## Screening crystals of space group R3m by their Fermi velocity

This section shows how to search a set of 8 crystals of space group R3m for a Fermi velocity of 1.0 ×10⁵ m/s, within 0.2 ×10⁵ m/s. The Fermi velocity of each candidate is calculated in turn with LDA in ABINIT 10.8.3. The geometry of each crystal was fixed in advance by a relaxation with PBEsol.

The following table lists the known mean atomic mass of each crystal.

```
candidate  mean atomic mass (u)
In2BiP                      117
HfCrSiC                      68
AlAuO2                       64
ZrHfNO                       75
HfCrNO                       65
AlCuO2                       31
HfTiNO                       64
TiCrSiC                      35
```

For crystals of space group R3m, earlier results suggest a simple rule: where the mean atomic mass is higher, the Fermi velocity is mostly higher as well. We let this rule guide the search.

Our starting candidate is HfTiNO, whose Fermi velocity is found to be 5.5 ×10⁵ m/s.

Since the value is too high, the next candidate should have a lower mean atomic mass. We take AlCuO2 (31 u) and find 1.2 ×10⁵ m/s.

This is the crystal we were looking for, and the search ends here after two runs.